At which biaxial strain in the (0001) plane does the minimum direct gap of ZnCd5Se3S3 (P3m1) come to 0.59 eV, within 0.01 eV? Calculations with PBE+D4 in CP2K answer this. Only the settings -1, -0.5, 0, +0.5 and +1 % can be used for the calculations.

The first run, at 0 %, gives 0.64 eV. That is above the target, but one point does not tell which way to go. A run at +0.5 % gives 0.65 eV. The value moved away from the target, so the search continues on the other side, at -0.5 %. It gives 0.61 eV. Drawing a straight line through the last two results gives about -1.00 % for the target. The closest setting that can be run is -1 %. It gives 0.59 eV. That result is close enough to 0.59 eV, and the search stops.